A crystal among crystals of space group Cm that contain oxygen with the target band gap

The question was which of these 11 crystals of space group Cm that contain oxygen reaches a band gap of 1.307 eV, give or take 0.090 eV. I worked through them one by one with PBE in GPAW 26.7.0. For each candidate, the formation energy is known from calculations done before:

\begin{tabular}{lr}
\hline
candidate & formation energy (eV/atom) \\
\hline
Zr2HfGeO8 & -2.938 \\
MgSiO3 & -2.419 \\
Zn2SnO3 & -1.215 \\
MgCd5O6 & -1.257 \\
TiVO4 & -2.650 \\
Zn4GeSn3O12 & -1.373 \\
ZnCdSn4O6 & -1.180 \\
MgZn5O6 & -1.622 \\
MgMnSO & -1.325 \\
Ba2SrTi4PbO12 & -2.881 \\
MgHg5O6 & -0.597 \\
\hline
\end{tabular}

For crystals of space group Cm that contain oxygen, previous results suggest that a higher formation energy tends to mean a smaller band gap, and I picked candidates accordingly.

1. I started with MgCd5O6, whose band gap came out at 0.163 eV.
2. Too low. Next I took MgSiO3, whose formation energy is lower (-2.419 eV/atom), and got 1.331 eV.

That makes this the crystal I was after, matching 1.307 eV closely enough.